The pressure is sought at which PaRbF6 (Cmme) has a volume per atom of 14.584 Å³, with a tolerance of 0.200 Å³. Calculations with PET-MAD-S 1.6+D3(BJ) in UPET 0.3.1 decide the question. The set of permitted settings is restricted to 0, 2.5, 5 and 7.5 GPa.

The search begins at 0 GPa, where the value obtained is 18.302 Å³. It is known that pressure lowers the volume per atom. With the present value too high, the next run uses 5 GPa and gives 15.430 Å³. Assuming a straight line through the last two results, the target lies near 6.5 GPa. The run is made at the closest available setting, 7.5 GPa, and gives 14.699 Å³. The tolerance is met, and no further runs are needed. The search took three runs.